Tuning the strain normal to the plane of Co2Mo (cubic Laves) through the biaxial strain in the (001) plane

At which biaxial strain in the (001) plane does the strain normal to the plane of Co2Mo (cubic Laves) reach -1.9 %, within 0.2 %? Calculations with PBEsol in GPAW should answer this. The available settings are -2.4, -1.2, +1.2 and +2.4 %, and no others.

Run one is at -2.4 % and yields 2.2 %.

We are too high at the moment. Since a crystal that is stretched in a plane usually gets thinner across it, -1.2 % is the sensible next step. It comes out at 1.1 %.

The last two runs, joined by a straight line, point to about +2.1 %. So the next run is at +2.4 %, the nearest setting available, and it gives -1.9 %.

The search ends at +2.4 %, where -1.9 % is close enough to -1.9 %.